## Searching among crystals that contain arsenic for a target mean nearest-neighbour distance

The question is which of 13 crystals that contain arsenic reaches a mean nearest-neighbour distance of 2.1283 Å, to within 0.0200 Å. Each candidate is calculated in turn using PBEsol in VASP. The candidates and their known mean atomic masses are listed in the table.

\begin{tabular}{lr}
\hline
candidate & mean atomic mass (u) \\
\hline
GaIn2AsN2 (Imm2) & 67.05 \\
NaAs (P2\_12\_12\_1) & 48.96 \\
Al4In4SbAs3P4 (Cm) & 64.85 \\
B3SbAsP (Imm2) & 43.35 \\
Ga3Sb2As (P-4m2) & 87.94 \\
CrNiAs (Pmm2) & 61.87 \\
Ga2In2SbAs3 (P3m1) & 89.45 \\
CsSrFe4As4 (C2/m) & 74.36 \\
AlB5As6 (Pm) & 44.21 \\
Ga2In2Sb3As (Amm2) & 101.16 \\
Al3GaInAs5 (Cm) & 64.01 \\
Al2Tl2SbAsP2 (Pm) & 90.17 \\
AlIn3AsN3 (P3m1) & 61.05 \\
\hline
\end{tabular}

The next candidate was chosen using a trend from earlier results for crystals that contain arsenic: a higher mean atomic mass mostly goes with a larger mean nearest-neighbour distance. Ga2In2Sb3As is calculated first, with a result of 2.6205 Å. This is too high, so a crystal with a lower mean atomic mass is next: AlIn3AsN3, whose mean atomic mass is 61.05 u. It gives 2.1243 Å. The result matches the target of 2.1283 Å within the tolerance, so this crystal is the one sought.